The target is a density of 6.78 g/cm³ for HfSiC2 (Cm), within 0.10 g/cm³, and the variable to adjust is the share of Hf replaced by Zr. Each run was a calculation with PET-MAD-S 1.6 in UPET 0.3.1. Because the available runs cover just 0, 25, 50, 75 and 100 %, the question can only be answered to the resolution of these settings.

The first run, at 75 %, gives 5.38 g/cm³. This is too low, and one run does not show which way to go, so a second run was made at 25 %. It gives 6.83 g/cm³. As this falls within the tolerance, no further runs were needed. Interpolation between the runs places exactly 6.78 g/cm³ at about 26.7 %.